The task: find the strain along a shortest lattice vector under uniaxial stress that gives As2Te3 (single layer) an ionisation energy of 5.010 eV, within 0.008 eV. We calculate with HSE06 in the unnamed plane-wave code. We take the structures as relaxed with PBEsol. We can run the calculation only at -1.5, -0.75, 0, +0.75 and +1.5 %.

The first run, at -1.5 %, gives 4.899 eV. With the first run placed at the extreme end of the range and its result too low, the search could only move in one direction. 0 % was therefore tried next, giving 4.987 eV. The direction is right, the step too short. At +0.75 % the result is 5.016 eV. This meets the target of 5.010 eV. The search ends.